Finding the strain along [100] under uniaxial stress at which LaTaO4 (P2_1/c) reaches a target volume per atom

Using VASP at the PBEsol level, I search for the strain along [100] under uniaxial stress that brings the volume per atom of LaTaO4 (P2_1/c) to 13.31 Å³, with a tolerance of 0.01 Å³. For this question I was limited to -1.5, -0.75, 0, +0.75 and +1.5 %.

A first calculation at 0 % results in 13.43 Å³. At this point my result was too high. It is known that stretching a crystal usually gives it more volume, so the next setting I chose was -1.5 %, and it yielded 13.31 Å³. This matches the target of 13.31 Å³ within the tolerance, so I stopped the search after two runs.